# The mean nearest-neighbour distance of crystals that contain carbon and the search for a prescribed value

The following question is considered: which of 11 crystals that contain carbon has a mean nearest-neighbour distance of 2.27 Å, within 0.03 Å? The mean nearest-neighbour distance is obtained with r2SCAN in the unnamed code, one candidate after another. The following table gives the mean atomic mass of the candidates, which is available before any calculation is made.

```
candidate,structure,mean atomic mass (u)
Ti2Si3Sn2C3,R3m,45.34
TiNb2SiC4,P3m1,38.73
NbRuMoC,P-6m2,75.48
Ge2CO6,C2,28.14
SiGe6Sn4C,Cm,79.23
CaMgC4,Cmmm,18.74
Ni3C,P6_322,47.02
Ti3SnC,Pm-3m,54.86
Sr6TeCN2,P4/mmm,69.33
CuAg2SeC3S2N3,Cm,41.70
Ge11C3,Cm,59.64
```

The selection makes use of the observation, from earlier results for crystals that contain carbon, that a higher mean atomic mass is mostly accompanied by a larger mean nearest-neighbour distance.

The first candidate is Ge11C3, for which a mean nearest-neighbour distance of 2.13 Å is obtained. This result is too low, so a crystal with a higher mean atomic mass is taken next: NbRuMoC, with a mean atomic mass of 75.48 u. It gives 2.28 Å. Since this value lies within the tolerance, the crystal is identified as the one that was sought, two runs having been made in all.